Among 14 crystals of three elements, a crystal with a maximum zone-centre phonon frequency without LO shift of 311.9 cm⁻¹ is sought, within a tolerance of 20.0 cm⁻¹. Each candidate is calculated in turn, with GFN1-xTB in tblite. The candidates and their known values of the mean atomic mass are listed below.

| candidate | structure | mean atomic mass (u) |
|---|---|---|
| SiGe4Sn | P3m1 | 73 |
| In4As3P | I-42m | 89 |
| In3AsP2 | Cm | 80 |
| Ge4Sn3Pb | Amm2 | 107 |
| AlGa2As3 | P3m1 | 65 |
| Ti3CN2 | P-3m1 | 31 |
| Si2GeSn | R3m | 62 |
| Si7SnC8 | Pm | 26 |
| Al3AsP2 | P-4m2 | 36 |
| TiSi3C4 | R3m | 23 |
| HfTi5N6 | P2/m | 42 |
| Al6AsP5 | P-4m2 | 33 |
| Al5As3P2 | Imm2 | 42 |
| Si3Ge4Sn | I-42m | 62 |

Previous results for crystals of three elements point to an opposing tendency, namely that a higher mean atomic mass mostly accompanies a lower maximum zone-centre phonon frequency without LO shift. This informs the choice.

The search began with Ge4Sn3Pb. Its maximum zone-centre phonon frequency without LO shift came out as 219.3 cm⁻¹. The result falls short of the target. The next candidate is therefore In4As3P, whose mean atomic mass is lower at 89 u. Its result was 323.8 cm⁻¹. This identifies the crystal in question, and no further candidates were examined.